We want the volume per atom of Ti2SiGe (P2/m) to come to 15.12 Å³, within 0.04 Å³, and ask which biaxial strain in the (001) plane achieves this. The answer comes from PBEsol calculations in the unnamed code. Only the settings -1.5, 0, +1.5 and +3 % are open to calculation, and no values in between can be tried.

Starting at 0 %, we find 14.82 Å³. So far the value is too low. Physics gives a clear hint here: stretching a crystal usually gives it more volume. Following that hint, we move to +3 % and obtain 15.40 Å³. Drawing a straight line through the last two results, we expect the target at roughly +1.6 %. We run at +1.5 %, the closest available setting, and obtain 15.10 Å³. This result lies within the tolerance, which completes the search.